This section asks which biaxial strain in its plane gives ZrHfSe2S2 (single layer) a band gap of 0.531 eV, within 0.020 eV. Each run is a PBEsol calculation in VASP. Before these calculations, all structures were relaxed with PBE. Runs can be carried out at -1.5, -0.75, 0, +0.75 and +1.5 % but not in between or beyond these settings.

At 0 %, the starting point, the result is 0.622 eV.

Since the result is too high and the direction is not yet known, a second run at +1.5 % is needed. It yields 0.800 eV.

A straight line through the last two runs reaches the target at about -0.77 %. The nearest available setting is -0.75 %, which gives 0.527 eV.

With the result inside the tolerance around the target of 0.531 eV, the search is complete.